# Finding the strain along [001] under uniaxial stress that gives Zr3Ti4N7 (C2/m) a chosen mean nearest-neighbour distance

For Zr3Ti4N7 (C2/m), we search for the strain along [001] under uniaxial stress that gives a mean nearest-neighbour distance of 2.1434 Å, within 0.0006 Å, using PBEsol as implemented in the unnamed plane-wave code. We compute this quantity only at -1.6, -0.8, 0, +0.8 and +1.6 %.

At −1.6 %, the calculation yields 2.1318 Å. The value so far is too low. Since stretching a crystal usually moves its atoms apart, the next run uses −0.8 %, which gives 2.1348 Å. A linear estimate from the last two runs puts the target near +1.49 %, so we run at +1.6 %, the closest available setting, and obtain 2.1430 Å. With this value inside the tolerance around the target of 2.1434 Å, the search concludes.